### Finding the thickness of a film with (11-20) faces that gives NbWCN (P3m1) a target work function

We want the work function of NbWCN (P3m1) to come to 4.296 eV, give or take 0.010 eV, and we look for the thickness of a film with (11-20) faces that does this. Each run is a PBE calculation in Quantum ESPRESSO. Our choice is restricted to 4.4, 5.9, 7.4 and 8.8 Å, because these are the only settings at which a run can be done.

The starting run at 7.4 Å comes out at 4.323 eV. We are above the target and need a second point to find the direction. At 4.4 Å the result is 4.122 eV. The runs at 4.4 Å and 7.4 Å enclose the target. The next one, at 5.9 Å, gives 4.291 eV. Since this lies within the tolerance, we stop here.